## Fe2MoB4 (Immm): finding the biaxial strain in the (001) plane that gives the wanted in-plane stress

Target: an in-plane stress of 11.80 GPa for Fe2MoB4 (Immm), within 1.00 GPa. To get there, the biaxial strain in the (001) plane is changed and each run is calculated in VASP 6.6.1 with PBEsol. We can set up runs at -2, -1, +1 and +2 % and at no other setting.

Beginning with -2 %, the value comes out at -13.84 GPa.

Current value too low. As more stretching needs more tensile stress, +1 % is the setting to try now. It gives 6.14 GPa.

Drawing a straight line through the two latest results points to roughly +1.8 %. At +2 %, the nearest setting, the value is 11.80 GPa.

This meets the target of 11.80 GPa. Search ends.